The task is to find a crystal with a mean nearest-neighbour distance of 2.0264 Å among 12 crystals of three elements. A result within 0.0300 Å counts. We run HSE06 in the unnamed code, one candidate at a time.

The mean atomic mass needs no new calculation. Here are the known values for all candidates.

| candidate | structure | mean atomic mass (u) |
|---|---|---|
| Nb2GaC | R-3m | 66.9 |
| Hf2GaC | R-3m | 109.7 |
| SnPb3S4 | C2/m | 108.6 |
| ZrTi5O6 | P-62m | 35.5 |
| Ga4SbP3 | P-43m | 61.7 |
| Co2As2O7 | C2/m | 34.5 |
| NbNi2Rh | P4/mmm | 78.3 |
| ZrTaV4 | F-43m | 79.3 |
| NiPd2Sn | P4/mmm | 97.6 |
| V2FeW | Heusler | 85.4 |
| TaWN2 | P3m1 | 98.2 |
| Ag2SiTe3 | Cmc2_1 | 104.4 |

We can use a trend seen in crystals of three elements. Those with a higher mean atomic mass mostly have a larger mean nearest-neighbour distance.

First up: Nb2GaC. We get a mean nearest-neighbour distance of 2.3375 Å. Since the value exceeds the target, the next candidate should have a lower mean atomic mass. This is ZrTi5O6, at 35.5 u, which yields 2.0473 Å. This crystal is the one we were looking for.